At which pressure does the density of Cr2FeRuN (P4/mmm) come to 8.778 g/cm³, to within 0.006 g/cm³? This is answered here by PBEsol calculations using VASP. The available settings are restricted to 0, 1.5, 3 and 4.5 GPa.

The first run, at 3 GPa, gives 8.859 g/cm³. The current value being too high, the next setting is taken on the side indicated by the fact that pressure raises the density. At 1.5 GPa, 8.820 g/cm³ is found. The last two runs, joined by a straight line, put the target at roughly −0.1 GPa. The run is made at 0 GPa, the nearest available setting, and gives 8.778 g/cm³. The result agrees with the target, 8.778 g/cm³, to within the tolerance. The search is therefore stopped.